### Lattice parameter c of Ni3PdGe4 (Pm) as a function of pressure: locating a target value

This section determines, by PBE calculations in SIESTA 5.4.2, the pressure that brings the lattice parameter c of Ni3PdGe4 (Pm) to 5.783 Å with a tolerance of 0.010 Å. Calculations can be run only at the following settings: 0, 5, 10 and 15 GPa.

The first run, at 0 GPa, gives 5.995 Å. The value so far is too high. Since pressure usually shortens the lattice parameters, the next setting lies on the side this indicates, and 10 GPa gives 5.849 Å.

A straight line through the last two runs reaches the target at about 14.5 GPa. The nearest available setting is 15 GPa, which gives 5.790 Å. The result is within tolerance, which concludes the search.